The task is to find the biaxial strain in the (0001) plane at which Ge2Sb4Te5Se3 (R3m) has a volume per atom of 29.507 Å³, within 0.030 Å³. The calculations are carried out with rev-vdW-DF2 in VASP 6.6.1. Calculations can only be run at the following settings: 0, +0.75, +1.5 and +2.25 %.

At +0.75 %, the first calculation gives 29.297 Å³. The value so far is too low. Since stretching a crystal usually gives it more volume, the next setting should be +2.25 %, which gives 29.689 Å³. A straight line through the last two runs reaches the target at about +1.55 %. The nearest available setting is +1.5 %, which gives 29.492 Å³. This is within the tolerance, so the search stops here.

The runs discussed so far are summarised below, in the order in which they were performed.

| strain (%) | volume per atom (Å³) |
|---|---|
| 0.75 | 29.297 |
| 2.25 | 29.689 |
| 1.5 | 29.492 |